Worked example: which of the crystals that contain oxygen has the wanted density

Problem: which of 10 crystals that contain oxygen has a density of 5.09 g/cm³, within 0.10 g/cm³? We calculate the density one candidate at a time, with MS-B86bl in VASP. For all candidates, the mean atomic mass is known in advance. The values are as follows.

```
candidate	structure	mean atomic mass (u)
Pr2SeO2	P-3m1	79
YAlCO	P6_3mc	36
TiZnO3	R-3	32
SiSn6O8	F-43m	58
YCuO2	P6_3/mmc	46
BaSnO3	cubic perovskite	61
WO3	P6/mmm	58
TiSnO4	I4_1md	38
SiPb6O8	F-43m	93
SrHfO3	I4/mcm	63
```

Earlier results give us a guide for crystals that contain oxygen. The mean atomic mass and the density mostly rise together in them. So a higher mean atomic mass points to a higher density.

A first calculation for WO3 yields a density of 6.30 g/cm³. We are above the target. We therefore move to a lower mean atomic mass. The candidate TiSnO4 has 38 u and gives 5.51 g/cm³. This is too high. So we choose a crystal with a lower mean atomic mass: TiZnO3, with 32 u. It gives 5.04 g/cm³. The result agrees with the target 5.09 g/cm³ within the tolerance. The search ends with this crystal after three runs.